The aim was to identify which of 14 films that contain nitrogen had an ionisation energy of 3.6 eV within 0.1 eV. Candidates were calculated one after the other with PBE in VASP. Earlier calculations had provided the mean nearest-neighbour distance for every candidate, as summarised in the following table.

```
candidate         crystal structure                    film  mean nearest-neighbour distance (Å)
AlGaAsN(11-20)                  R3m                   3.5 Å                                1.983
ZnGeN2(010)                  Pna2_1                   9.7 Å                                1.881
AlGaIn2N4(010)                   Cm                   8.4 Å                                1.952
Sc5InN6(010)                   C2/m                   9.7 Å                                2.128
MgSiN2(110)                   I-42d                   8.2 Å                                1.799
YSc5N6(100)                    C2/m                   9.7 Å                                2.119
Ge2SiN4(010)                 P2_1/m                   4.6 Å                                1.742
ZrSiN2O(010)                     Cc                   8.6 Å                                1.723
Ga2PN(11-20)                      –   8 Å, N at the surface                                2.041
ScGaN2(11-20)                  P3m1                  10.2 Å                                1.966
Ge15Sb2N18(0001)                  –  8 Å, Sb at the surface                                1.928
Sc4AlN5(110)                 I4/mmm                   6.7 Å                                2.125
Sc2GaN3(10-10)                P-3m1                   8.2 Å                                2.035
GaIn2As2N(100)                I-4m2                   4.0 Å                                2.277
```

Previous results on films that contain nitrogen showed the mean nearest-neighbour distance and the ionisation energy mostly moving in opposite directions, those with a larger mean nearest-neighbour distance having a lower ionisation energy. This guided the search. The first candidate was Sc2GaN3(10-10), with a calculated ionisation energy of 4.2 eV. As the result was too high, Sc5InN6(010) followed, with a larger mean nearest-neighbour distance of 2.128 Å. It gave 3.6 eV. The search among crystals ended here, as this candidate matched the target within the tolerance.